Finding the biaxial strain in the (001) plane that gives Ru3PbO8 (Cmmm) a chosen density

The goal here is to find the biaxial strain in the (001) plane at which Ru3PbO8 (Cmmm) has a density of 7.63 g/cm³, within 0.01 g/cm³. We answer this with PBE, using GPAW. The runs can only be made at the following settings: -1.5, -1, -0.5 and 0 %.

The first run, at 0 %, gives 7.58 g/cm³. We know that stretching a crystal usually lowers its density. With the current value too low, this points to −0.5 % as the next setting, which gives 7.63 g/cm³. This is within the tolerance, so the search ends after two runs.